Target: a volume per atom of 25.194 Å³, within 0.200 Å³. Candidates: 9 crystals that contain antimony. Each is calculated in turn with GFN1-xTB in tblite. For each candidate, the mean atomic mass is already known. It is given below.

| candidate | structure | mean atomic mass (u) |
|---|---|---|
| AlGa7SbP7 | Cm | 53.4 |
| Al5SbAs2P2 | R3m | 46.8 |
| Al2Ga2SbAs3 | P-4m2 | 67.5 |
| Ga2In2SbAs3 | R3m | 89.5 |
| In6SbAs3P2 | P3m1 | 91.4 |
| In5SbAs2P2 | Imm2 | 90.8 |
| AlGa4SbAs3P | Cm | 68.3 |
| AlIn3SbP3 | Cm | 73.3 |
| Ga4SbAs5 | Cm | 77.5 |

The choice of candidates relies on earlier results for crystals that contain antimony. There, the volume per atom mostly rises with the mean atomic mass. Those with a higher mean atomic mass mostly have a larger volume per atom.

The first calculation is for In5SbAs2P2. The result is 28.451 Å³. The last result is too high. A crystal with a lower mean atomic mass is next. This is AlGa4SbAs3P, with a mean atomic mass of 68.3 u. It gives 24.087 Å³. Linear estimate: mean atomic mass of about 74.0 u. Nearest remaining candidate: AlIn3SbP3, at 73.3 u. Result: 26.452 Å³. After three runs, the search is closed without a result. By the guiding rule and the values obtained, the wanted crystal should have a mean atomic mass between 68.3 u and 73.3 u. No remaining candidate has a mean atomic mass in that range. The nearest value came from AlGa4SbAs3P, at 24.087 Å³.